Which of 8 crystals of space group I4/mmm has a maximum zone-centre phonon frequency without LO shift of 913.4 cm⁻¹, within 20.0 cm⁻¹? You calculate the maximum zone-centre phonon frequency without LO shift for one candidate at a time with r2SCAN+rVV10 in the unnamed plane-wave code. Previous calculations supply the bulk modulus of all candidates, listed below.

```
candidate      bulk modulus (GPa)
Sr4TaNbAl2O12                 188
BaO2                           82
Ca4Bi2O                        51
Ca4Sb2O                        55
Ca4P2O                         68
Ca4As2O                        64
SrO2                           92
TaNbAl2Pb4O12                 197
```

Past results for crystals of space group I4/mmm guide the search. In these crystals a higher bulk modulus mostly means a higher maximum zone-centre phonon frequency without LO shift.

You start with Sr4TaNbAl2O12, which gives 979.3 cm⁻¹. That is too high, so the next candidate has a lower bulk modulus: SrO2, with 92 GPa. It gives 935.3 cm⁻¹. To bring the value down, you take BaO2, with a lower bulk modulus (82 GPa), and obtain 913.5 cm⁻¹. The value is close enough to 913.4 cm⁻¹, so this crystal is the answer.